## Formation energy of Bi2Sb2Te3Se3 (Pm) as a function of share of Te replaced by S

Question: at which share of Te replaced by S does the formation energy of Bi2Sb2Te3Se3 (Pm) reach -0.33 eV/atom, within 0.01 eV/atom? We answer this with PBE+D3(BJ) calculations in Quantum ESPRESSO 7.5. The list of possible settings is fixed: 0, 33.3, 66.7 and 100 %. Runs at other settings are not possible.

Starting point: 100 %. This gives -0.37 eV/atom.

The opening run used one end of the settings. Its value is below what we want. Only the settings on one side can help now. With 66.7 %, the result is -0.33 eV/atom.

That is close enough to -0.33 eV/atom. We stop after two runs.